A search over the biaxial strain in the (001) plane for a given volume per atom of Ba2TiPbO6 (Amm2)

Task: find the biaxial strain in the (001) plane that gave Ba2TiPbO6 (Amm2) a volume per atom of 15.461 Å³, to within 0.020 Å³. The calculations were done with PBE in Quantum ESPRESSO 7.5. The available settings were -0.75, 0, +0.75 and +1.5 %, and no calculations were made between or beyond them.

The search started with a run at −0.75 %, which gave 15.017 Å³. At this stage the value was too low. It is known that stretching a crystal usually gives it more volume. The search therefore continued with 0 %, and the result was 15.161 Å³.

From the last two runs, a linear estimate put the target at about +1.56 %. The nearest setting we could use was +1.5 %. It gave 15.460 Å³. The result was close enough to 15.461 Å³, within the tolerance, and the search stopped here.